This search goes through 13 crystals that contain caesium one at a time, calculating the density of states near the Fermi level with PBE in Quantum ESPRESSO, until one reaches 0.75 states/eV per atom within 0.03 states/eV per atom.

Previous calculations provide the volume per atom for every candidate, listed below.

| candidate | volume per atom (Å³) |
|---|---|
| Cs3NbAl2Ge3 (P-62m) | 35.375 |
| CsLaBi (I4/mmm) | 47.354 |
| Cs2MnAuCl6 (P-3m1) | 30.281 |
| Cs2TiWI6 (P-3m1) | 39.365 |
| Cs2ZrAsP (Immm) | 41.385 |
| Cs2AuPtH6 (Fm-3m) | 16.928 |
| CsMn2P2 (I4/mmm) | 21.502 |
| CsCuCl3 (cubic perovskite) | 24.707 |
| Cs2CuF6 (Fm-3m) | 21.014 |
| CsLaNi4As4 (C2/m) | 19.971 |
| Cs2AuPtF6 (Fm-3m) | 19.626 |
| CsMn2Bi2 (I4/mmm) | 33.658 |
| CsWN2F (P4/mmm) | 14.966 |

Going by earlier results for crystals that contain caesium, candidates with a larger volume per atom should mostly have a higher density of states near the Fermi level, so the choice is made on that basis. The search starts with Cs2ZrAsP, giving 1.14 states/eV per atom. Above the target, hence a smaller volume per atom: CsCuCl3, with 24.707 Å³, gives 0.36 states/eV per atom. Linearly, the target should lie at a volume per atom of about 33.046 Å³. The nearest remaining crystal is CsMn2Bi2 (33.658 Å³), which gives 0.77 states/eV per atom. This is the crystal sought, so the search ends here.